The question is at which pressure the change in volume per atom of HfPbSO2 (Pmm2) reaches -7.5 %. A tolerance of 0.3 % is allowed. Calculations with PBEsol in VASP answer it. The available settings are 4, 8, 12 and 16 GPa. No others can be used.

We start at 4 GPa. The result is -3.0 %. An extreme setting was tried first. The value there is too high. Only one direction is left open. Setting 12 GPa is run next. It yields -7.7 %. This is close enough. The search is complete after two runs. Interpolated between runs, the exact target of -7.5 % lies near 11.66 GPa.